Among 14 crystals that contain titanium, the one with a formation energy of -2.6245 eV/atom, within 0.1000 eV/atom, was sought. The formation energy was calculated for one candidate at a time at the PBEsol level with Quantum ESPRESSO. The following table lists the candidates together with their mean nearest-neighbour distance, taken from earlier calculations.

\begin{tabular}{lrr}
\hline
candidate & structure & mean nearest-neighbour distance (Å) \\
\hline
ZrHfTi2O8 & I-4m2 & 1.847 \\
BaSrZrTiO6 & P4mm & 2.140 \\
TiMnS4 & P2\_1/c & 2.298 \\
HfTi5C2N2 & C2 & 2.094 \\
TiV3Mo8 & P-4m2 & 2.699 \\
Y2TiGeO6 & R32 & 1.984 \\
TiTaN2 & P-6 & 2.052 \\
ZrTiV2Si8 & C222 & 2.507 \\
Hf3Ti3Si4 & Amm2 & 2.550 \\
Zr2TiNb2N5 & R-3m & 2.193 \\
ZrTiMoC & P6\_3mc & 2.325 \\
Zr2TiVSi4 & Pmm2 & 2.564 \\
TiWO5 & C2 & 1.841 \\
Ti2TaMoSi4 & Pmm2 & 2.601 \\
\hline
\end{tabular}

Among crystals that contain titanium, a larger mean nearest-neighbour distance has been found in earlier results to go mostly with a higher formation energy, and the selection was guided accordingly.

1. The search was started with TiV3Mo8, giving 0.2779 eV/atom.
2. The result lay above the target. Accordingly, a candidate with a smaller mean nearest-neighbour distance was selected, namely Y2TiGeO6 (1.984 Å), which gave -2.6889 eV/atom.

Agreement within the tolerance was thereby obtained, and the search among the crystals was ended after two runs.